Let us find, among 10 crystals of two elements, one whose minimum direct gap is 1.79 eV within 0.10 eV. We calculate the candidates one by one with revPBE in GPAW 26.7.0. The structures used here were relaxed beforehand with PBE.

We already know the mean atomic mass of every candidate, as listed below.

| candidate | mean atomic mass (u) |
|---|---|
| B2Te5 (I4/m) | 94 |
| SiC (wurtzite) | 20 |
| Y2O3 (P-3m1) | 45 |
| GaP (zinc blende) | 50 |
| SnS (Pnma) | 75 |
| GeO2 (P4_12_12) | 35 |
| InP (wurtzite) | 73 |
| SiC3 (P6_3mc) | 16 |
| Nb2O5 (I4/mmm) | 38 |
| ZnS (wurtzite) | 49 |

To choose the next candidate, we use a trend from earlier results for crystals of two elements: where the mean atomic mass is higher, the minimum direct gap is mostly smaller. First up is GeO2, with a result of 3.33 eV. Too high a result points to a higher mean atomic mass, and InP, at 73 u, is calculated next, yielding 0.61 eV. Drawing a straight line through the last two points, we expect the target near a mean atomic mass of 57 u. The closest candidate left is GaP, at 50 u. Its result is 1.75 eV. So this crystal is the one we were looking for.